## Adjustment of pressure to meet a volume per atom specification for Pt3Te2Se4 (C2/m)

This memo reports a search for the pressure at which Pt3Te2Se4 (C2/m) has a volume per atom of 22.9 Å³, to within 0.1 Å³. All runs use PBE in GPAW 26.7.0. Only the following settings can be checked: 0, 0.5, 1 and 1.5 GPa.

A first calculation at 0 GPa returns 23.4 Å³. The value so far is too high. Since pressure lowers the volume per atom, the next run moves to 0.5 GPa, which gives 22.9 Å³. That is within tolerance of the target, so the search stops here.